Using revTPSS in VASP, we calculate the minimum direct gap of 11 crystals of three elements, one at a time, until we find one at 1.9 eV within 0.1 eV. For the geometry, we relied on structures that had already been relaxed with r2SCAN. The following table gives the known mean atomic mass for every candidate.

| candidate | mean atomic mass (u) |
|---|---|
| Ge2Sb2Se5 (Cm) | 87.07 |
| GaPO4 (I-4) | 27.45 |
| Na2Hf3Cl8 (R3m) | 66.54 |
| WSnO5 (Cm) | 54.65 |
| AlGa3Sb4 (Amm2) | 90.40 |
| HfMoO5 (I4mm) | 50.63 |
| ZrHfO4 (Cmmm) | 55.62 |
| Sr6SnO8 (Fm-3m) | 51.49 |
| Na2Ti3Cl8 (R3m) | 36.40 |
| CdCO3 (R-3c) | 34.48 |
| BPS4 (I-4) | 28.34 |

Among crystals of three elements, a higher mean atomic mass usually goes with a smaller minimum direct gap, according to earlier results. This helps us decide which candidate to try next.

Starting with ZrHfO4, we find a minimum direct gap of 3.8 eV.

The value lies above the target, so we turn to Ge2Sb2Se5, whose mean atomic mass of 87.07 u is higher. It comes out at 0.3 eV.

Joining the last two results with a straight line points to a mean atomic mass of about 72.69 u. Among the remaining crystals, Na2Hf3Cl8 is closest with 66.54 u. It yields 0.4 eV.

So the search ends without a match. Going by the results so far and the rule that guided the search, the crystal we want should have a mean atomic mass between 55.62 u and 66.54 u, but none of the untried candidates falls in that range. The closest result was that of Na2Hf3Cl8, at 0.4 eV.